## Finding a crystal with a chosen Young's modulus among crystals that contain gallium

Here we ask which of 13 crystals that contain gallium comes within 10.0 GPa of a Young's modulus of 233.0 GPa. Calculations with PBEsol in VASP are run for one candidate after another. Earlier calculations give us a starting point: the formation energy of each candidate, shown in the table below.

```
candidate,formation energy (eV/atom)
Sc2GaCo (P4/mmm),-0.5178
Ga5As4P (Imm2),-0.3287
Al10GaInN12 (C2/m),-1.1120
Al4GaSb3P2 (R3m),-0.2200
GaCuO2 (P6_3/mmc),-1.4068
YGa2 (P6/mmm),-0.7180
Al2GaInN4 (P-42m),-0.8618
Ti3GaN4 (Pm-3m),-1.3881
Ga3In3AsP5 (P3m1),-0.2638
Ga2CO (P3m1),-0.4955
GaFe3C (Pm-3m),-0.1448
GaRu2P (P2_1),-0.4626
Ga2TeS (R-3m),-0.2790
```

When choosing among crystals that contain gallium, it helps that a higher formation energy has mostly gone with a lower Young's modulus in earlier results for such crystals. We let this guide the search. First up is Ga5As4P. Its Young's modulus is 112.1 GPa. The value lies below the target, so we turn to YGa2, whose formation energy of -0.7180 eV/atom is lower. It comes out at 141.8 GPa. We are too low, which points to a crystal with a lower formation energy. With -1.1120 eV/atom, Al10GaInN12 fits, and it gives 463.7 GPa. From a straight line through the previous two results, the target should sit at a formation energy near -0.8296 eV/atom. The best match left is Al2GaInN4, whose formation energy is -0.8618 eV/atom, and it gives 237.4 GPa. This is the crystal that meets the target, found after four runs.